**MnCo (CsCl type): strain along [001] under uniaxial stress required for a given magnetocrystalline anisotropy energy**

Task: find the strain along [001] under uniaxial stress that brings the magnetocrystalline anisotropy energy of MnCo (CsCl type) to 0.013 meV/atom (tolerance 0.002 meV/atom). Method: PBEsol, program: GPAW 26.7.0. Only the following settings are available for calculation: 0, +1.5, +3 and +4.5 %.

At 0 %, the first run yields 0.000 meV/atom. The first run lies at a limit of the range, and its result is too low. Only one direction is left. The run at +3 % gives 0.024 meV/atom.

A line through the last two points meets the target at about +1.6 %. The run at +1.5 %, the nearest setting, yields 0.013 meV/atom. This meets the target 0.013 meV/atom within the tolerance. The search ends, having taken three runs.